The aim is to identify, from 12 crystals that contain tantalum, a crystal whose density of states near the Fermi level equals 0.493 states/eV per atom with a tolerance of 0.030 states/eV per atom. Candidates are calculated one after another with PBEsol in VASP 6.6.1. The table below gives the mean nearest-neighbour distance of each candidate, taken from previous calculations.

| candidate | structure | mean nearest-neighbour distance (Å) |
|---|---|---|
| Ta2S5 | Cmmm | 2.37 |
| TiTaVB3 | Imm2 | 2.19 |
| TaReMoP3 | Amm2 | 2.45 |
| TiTaN | P4/nmm | 2.09 |
| Ta3VWC5 | Imm2 | 2.17 |
| TaVTe2 | R-3m | 2.76 |
| HfTaWC3 | P3m1 | 2.21 |
| TaAl2W | P4/mmm | 2.76 |
| Hf2TaC3 | P-3m1 | 2.26 |
| Ti2Ta2Co5Ni | P4mm | 2.52 |
| Zr2Ta3C5 | I4/mmm | 2.22 |
| Ta2CoNiSi2 | R3m | 2.41 |

For crystals that contain tantalum, earlier data suggest that the density of states near the Fermi level is mostly higher where the mean nearest-neighbour distance is larger, which is used to direct the search. The first candidate, Ti2Ta2Co5Ni, gives a density of states near the Fermi level of 1.111 states/eV per atom. The result is above the target, so TiTaN, with a smaller mean nearest-neighbour distance of 2.09 Å, is calculated next and gives 0.473 states/eV per atom. This crystal therefore meets the criterion of 0.493 states/eV per atom, and the search concludes after two runs.